**Identifying a crystal with a prescribed maximum zone-centre phonon frequency without LO shift among crystals that contain lutetium**

The question considered here is which of 14 crystals that contain lutetium reaches a maximum zone-centre phonon frequency without LO shift of 798.9 cm⁻¹ to within 10.0 cm⁻¹. Calculations in SevenNet 0.13.0 with SevenNet-l3i5 address it, candidate by candidate. The mean atomic mass of each candidate is already known and is listed in the following table.

| candidate | structure | mean atomic mass (u) |
|---|---|---|
| LuY2ScO6 | P-6m2 | 49.4 |
| La2LuAlO6 | P4/mmm | 57.6 |
| LuCrO3 | Pnma | 55.0 |
| CsLuTi2O6 | Amm2 | 50.0 |
| LaLuY2O6 | I-42m | 58.8 |
| LuYAl2O6 | R32 | 41.4 |
| LuY | CsCl type | 131.9 |
| LuYAl2O6 | P4/mmm | 41.4 |
| Lu2BiN | P4/nmm | 143.2 |
| BaLiLuTeO6 | F-43m | 54.3 |
| LuScAl2O6 | P-6m2 | 37.0 |
| Lu3AlO6 | Pm | 64.8 |
| LuTaO4 | P-4m2 | 70.0 |
| LuScAl2O6 | P-3m1 | 37.0 |

In selecting candidates, use is made of the observation, based on earlier results for crystals that contain lutetium, that a higher mean atomic mass is mostly associated with a lower maximum zone-centre phonon frequency without LO shift.

The first candidate is LuY2ScO6, with a maximum zone-centre phonon frequency without LO shift of 606.8 cm⁻¹. This value is too low, so a crystal with a lower mean atomic mass is considered next: LuScAl2O6 (P-6m2), whose mean atomic mass is 37.0 u. It gives 800.7 cm⁻¹. This crystal is therefore the one that was sought, and the search ends after two runs.